# Setting the elastic constant C11 of SnO2 (rutile) through the pressure

The elastic constant C11 of SnO2 (rutile) is to be brought to 226.40 GPa, within 1.00 GPa. The required pressure is found by runs with PBEsol, done in Quantum ESPRESSO. Runs are possible only at 0, 1.5, 3 and 6 GPa.

A first run at 6 GPa gives 248.04 GPa. Too high a value was returned by the first run. That run had been made at an extreme setting. For this reason the remaining candidates all lie on one side, and 3 GPa is taken next. The result is 239.75 GPa.

The last step went the right way, but not far enough. So 1.5 GPa is tried, further on. It gives 233.47 GPa. The last two runs are joined by a straight line. It meets the target at about -0.2 GPa. At 0 GPa, the nearest setting, 226.77 GPa is found. This lies within the tolerance of the target. The search is finished after four runs.